Search over biaxial strain in the (0001) plane for a target mean nearest-neighbour distance of MoTeS (P-3m1)

The mean nearest-neighbour distance of MoTeS (P-3m1) was to be brought to 2.521 Å, within 0.001 Å, by choice of the biaxial strain in the (0001) plane. The runs used PBE+D3(BJ) in VASP. No runs were possible between or beyond the listed settings, which were -0.8, 0, +0.8 and +1.6 %.

The run at +1.6 % came first and gave 2.527 Å. The value so far was too high. Since stretching a crystal usually moves its atoms apart, the next run used 0 %, which gave 2.515 Å.

A linear estimate from the last two runs put the target at about +0.80 %. The run was made at +0.8 %, the nearest available, and gave 2.521 Å. This was within the tolerance, and the search ended after three runs.

Each run described above appears below, in the order in which it was made.

```
strain (%)  mean nearest-neighbour distance (Å)
1.6                                       2.527
0                                         2.515
0.8                                       2.521
```